Looking for the biaxial strain in the (0001) plane that puts the density of ZnHgSeS (R3m) at 6.66 g/cm³ to within 0.02 g/cm³, using LDA calculations in CP2K. The available settings are limited to -3, -1.5, 0, +1.5 and +3 %, and the answer must be sought among these.

The first run, at 0 %, gives 6.77 g/cm³. +1.5 % is the next setting to try, since the current value is too high and stretching a crystal usually lowers its density. It comes out at 6.65 g/cm³. Close enough to 6.66 g/cm³, so we're done. If we interpolate between the runs, the exact value of 6.66 g/cm³ falls at about +1.38 %.